**The strain along [001] under uniaxial stress at which MgS (rock salt) has the wanted minimum direct gap**

Which strain along [001] under uniaxial stress puts the minimum direct gap of MgS (rock salt) at 4.42 eV, within 0.01 eV? Calculations with r2SCAN in VASP settle it. Runs are only available at 0, +1, +2 and +3 %.

Starting at +2 %: 4.50 eV. That is too high, and one run doesn't tell which way to go, so I tried +1 %: 4.58 eV. Drawing a straight line through the last two results gives about +3.0 %. At +3 %, the closest setting, the result is 4.43 eV. This is within the tolerance, and the search is done.